**Pressure as a control parameter for the mean nearest-neighbour distance of Mg2ZnCdO4 (P3m1)**

The question addressed here is the pressure needed for the mean nearest-neighbour distance of Mg2ZnCdO4 (P3m1) to reach 1.9452 Å within 0.0010 Å. It is answered by LDA calculations run in VASP 6.6.1. Calculations are available only at 0, 1.5, 3 and 6 GPa.

The first run, at 1.5 GPa, gives 1.9644 Å.

It is known that pressure usually brings the atoms closer together. Given a result that is too high, the search continued with 6 GPa, which gave 1.9458 Å. At 6 GPa, the value is 1.9458 Å, within the tolerance of the target. This completes the search after two runs.